This example shows how to search for the share of Ge replaced by Sn that brings the volume per atom of SiGe (Pm) to 23.436 Å³, within 0.200 Å³. Each run is a GFN1-xTB calculation in tblite. Runs are possible at 0, 25, 50 and 75 %, and at no other settings in between or beyond these.

We begin at 75 %, which gives 25.819 Å³. Our first run sat at one end of the range of settings, and the value it gave was too high. The only way forward is towards the other end, so we try 25 % next and obtain 23.880 Å³. The last step went the right way but not far enough, so we go further, to 0 %. This gives 23.093 Å³. So no available setting is close enough. The target of 23.436 Å³ lies between the results of the neighbouring settings 0 % and 25 %, both outside the tolerance. We report 0 % as the closest, with 23.093 Å³, and note that a straight line between the two results reaches the target at about 11 %.

The runs discussed above are collected in the table below, in the order in which they were carried out.

| share replaced (%) | volume per atom (Å³) |
|---|---|
| 75 | 25.819 |
| 25 | 23.880 |
| 0 | 23.093 |